Using SevenNet-l3i5 in SevenNet, we search for the biaxial strain in the (001) plane at which the density of TiO2 (C2/m) equals 3.672 g/cm³ within 0.010 g/cm³. The available settings are limited to -3, -1.5, 0, +1.5 and +3 %.

At 0 %, the first run gives 3.615 g/cm³.

So far the result is too low, and stretching a crystal usually lowers its density. The search therefore moves to -1.5 %, giving 3.673 g/cm³.

This is within tolerance of the target, so the search ends.